The question for Sb2TeSe2 (R3m) is which biaxial strain in the (0001) plane puts its maximum zone-centre phonon frequency without LO shift at 199.5 cm⁻¹, allowing 0.8 cm⁻¹ either way. We find out with PET-MAD-S 1.6+D3(BJ) calculations in UPET. Only the settings -1.5, 0, +1.5 and +3 % were available for the calculations.

The first run, at +3 %, gives 182.5 cm⁻¹. Our first run used the outermost setting there is, and the value it gave is too low. That leaves just one side to explore, so we move on to 0 %, which yields 193.7 cm⁻¹. Drawing a straight line through the last two results, we expect the target at about −1.6 %. The nearest setting we can use is −1.5 %. It gives 199.2 cm⁻¹. With this result inside the tolerance, we can stop the search.

The table below lists all the runs described above, in the order in which they were made.

| strain (%) | max. phonon at Γ, no LO shift (cm⁻¹) |
|---|---|
| 3 | 182.5 |
| 0 | 193.7 |
| −1.5 | 199.2 |